Target: a density of 6.10 g/cm³ for BaTiO3 (cubic perovskite), within 0.03 g/cm³, set by share of Ti replaced by Nb. Runs use PBE in VASP. Runs can be performed at 0, 33.3, 66.7 and 100 % and at no other setting.

The search begins at 100 %, giving 6.56 g/cm³.

The first run used an extreme setting and gave a value that is too high, which leaves settings on one side only. The next is 33.3 %, giving 6.12 g/cm³. The result is within the tolerance, so the search stops here, after two runs.